We want the pressure at which V (bcc) has a Fermi velocity of 4.160 ×10⁵ m/s, to within 0.007 ×10⁵ m/s. To find it we run WC in Quantum ESPRESSO 7.5 at several settings. Only 0, 1.5, 3 and 6 GPa are available as settings for a run.

The first run, at 1.5 GPa, gives 4.124 ×10⁵ m/s. That is too low, and a single run does not tell us which way to go, so we make a second run at 3 GPa. It gives 4.157 ×10⁵ m/s. The result lies within the tolerance, and we stop the search at this point.